We want to find the share of Zr replaced by Nb at which ZrC (rock salt) has a lattice parameter a of 4.50 Å, within 0.01 Å. To find it, we use calculations with PBEsol, carried out in VASP. Calculations are available only at the following settings: 0, 25, 50, 75 and 100 %.

Our starting point is 25 %, which gives 4.61 Å.

This lies above the target. To learn which way the value moves, we add a run at 0 %, and it gives 4.67 Å.

If we draw a straight line through the last two results, it meets the target near 71 %. We run at 75 %, the closest setting available, and obtain 4.50 Å.

The result lies within the tolerance, so no further runs are needed.